A target shear modulus among crystals that contain phosphorus

There are 11 crystals that contain phosphorus to choose from. We want a shear modulus of 38 GPa, with a tolerance of 2 GPa. VASP computes one candidate at a time with r2SCAN. The volume per atom of every candidate is known from earlier calculations. It is shown below.

```
candidate    structure  volume per atom (Å³)
Be2SiGeAsP3         P1                  17.6
AlIn2P3          I-4m2                  23.8
In4SbP3           Amm2                  28.0
Ga4As3P           Pmm2                  22.1
MoP               Pnma                  14.5
Cd2Sn2AsP3          C2                  26.2
Ga3SbAsP          P3m1                  23.8
Th2AsPTe2        P-4m2                  27.1
Al4AsP3             Pm                  21.1
Al4Bi2SbP         P3m1                  28.5
AlGaPN            Pmm2                  15.1
```

The choice rests on earlier results for crystals that contain phosphorus. There, a larger volume per atom mostly comes with a lower shear modulus. The search begins with Al4AsP3. It gives 49 GPa. The result lies above the target. So we move to a larger volume per atom. AlIn2P3, with 23.8 Å³, gives 39 GPa. That is the crystal we wanted. The search took two runs.